Which of 8 crystals that contain mercury has a formation energy of −0.085 eV/atom, to within 0.020 eV/atom? Calculations with WC in Quantum ESPRESSO, one candidate at a time, answer this. We already have the volumes per atom of all the candidates from earlier work:

```
candidate	structure	volume per atom (Å³)
HgCdSe2	P3m1	28.698
HgTe	zinc blende	34.935
Hg3PbTe4	P-43m	37.779
ZnHg3Te4	P-43m	33.048
MgCdHgS3	P3m1	24.216
MgHgSe2	P3m1	27.620
MgHg3Te4	P-43m	34.565
HgTe	P3_221	29.926
```

Among crystals that contain mercury, a larger volume per atom has mostly gone with a higher formation energy in earlier results. We use this to choose the next candidate. The search begins with MgHgSe2, giving −0.692 eV/atom. The value falls short of the target, which points to a larger volume per atom. The next candidate is HgTe (zinc blende), with 34.935 Å³, giving −0.114 eV/atom. This is below the target, so we move to a crystal with a larger volume per atom, namely Hg3PbTe4 (37.779 Å³), which gives −0.067 eV/atom. That matches the target of −0.085 eV/atom, and the search stops after three runs.